The question was which of 11 crystals of space group Amm2 has an effective electron mass of 0.41 mₑ, within 0.03 mₑ. The effective electron mass was calculated with PBEsol in the unnamed plane-wave code, for one candidate at a time.

The table below gives the band gap for each candidate, as obtained in earlier calculations.

| candidate | band gap (eV) |
|---|---|
| Nb6PbO16 | 1.672 |
| KScTi2O6 | 2.460 |
| BaNa3Sr2P3 | 1.186 |
| Ga4SiSnO10 | 2.309 |
| Ta3NbO10 | 2.714 |
| MgZnCd2Se4 | 0.972 |
| GaTlTeSe | 0.298 |
| TiSnPb2O6 | 2.208 |
| Cs2PtI3Cl | 1.460 |
| MgTiGeO5 | 2.713 |
| BaCaTi2O6 | 2.151 |

Among crystals of space group Amm2, earlier results indicate that the effective electron mass is mostly larger where the band gap is larger. This served as a guide in the search.

A value of 2.07 mₑ was obtained for KScTi2O6, the first candidate. Too high a result was obtained, and the next candidate, GaTlTeSe, was picked for its smaller band gap of 0.298 eV. Its result is 0.42 mₑ. This agrees with the target of 0.41 mₑ within the tolerance, and the search was concluded with this crystal. In total, two runs were made.